### Selecting from crystals of space group P3m1 by mean nearest-neighbour distance

Task: among 13 crystals of space group P3m1, identify one whose mean nearest-neighbour distance is 2.647 Å to within 0.030 Å. The mean nearest-neighbour distance is obtained with PBE calculations in GPAW 26.7.0, one crystal at a time.

Known values of mean atomic mass for the candidates:

```
candidate	mean atomic mass (u)
AlGa5As5P	65.1
ZrSi5Ge6	55.6
CuAuSnSb	125.2
HfV5CN5	42.9
InCuAu	125.1
SiGeSn2	84.5
Mg2SeS	39.9
VMnAlC	36.2
Ni2Cu3Ir	83.4
ScAlO3	24.0
AgSbSe2	96.9
TaWC2	97.2
K2Pb2SbP	107.6
```

Earlier results for crystals of space group P3m1 show that those with a higher mean atomic mass mostly have a larger mean nearest-neighbour distance. This guides the choice.

The calculation for VMnAlC, taken first, gives 2.150 Å. Too low, so SiGeSn2 is tried next, with its higher mean atomic mass of 84.5 u. Result: 2.613 Å. Below target, so the next candidate has a higher mean atomic mass. This is AgSbSe2, at 96.9 u, giving 2.633 Å. The result agrees with the target of 2.647 Å within the tolerance, so this is the crystal sought.